Search over pressure for a wanted mean nearest-neighbour distance in SiPbTeC (R3m)

Goal: the pressure at which SiPbTeC (R3m) has a mean nearest-neighbour distance of 2.1256 Å, within 0.0010 Å. Calculations with r2SCAN+rVV10 in VASP. The settings are limited to 0, 1, 2 and 3 GPa.

The first setting, 0 GPa, gives 2.1332 Å. The result so far is too high, and pressure usually brings the atoms closer together. 2 GPa is therefore next and gives 2.1189 Å.

A straight line through the last two results points to about 1.1 GPa. 1 GPa is the nearest setting and gives 2.1257 Å. This lies within tolerance. No further runs are needed.